Calculations with PBE in SIESTA were made to find at which biaxial strain in the (0001) plane the density of CuIr (WC type) would come to 15.37 g/cm³, with a tolerance of 0.02 g/cm³. Calculations could be performed at 0, +0.75, +1.5 and +2.25 %, and at these settings alone.

The search began at 0 %, where the value came out at 15.66 g/cm³. Because stretching a crystal usually lowers its density, and the value up to this point was too high, +1.5 % was taken as the next setting. It yielded 15.37 g/cm³. The run at +1.5 %, with 15.37 g/cm³, met the target. In all, two runs had been made.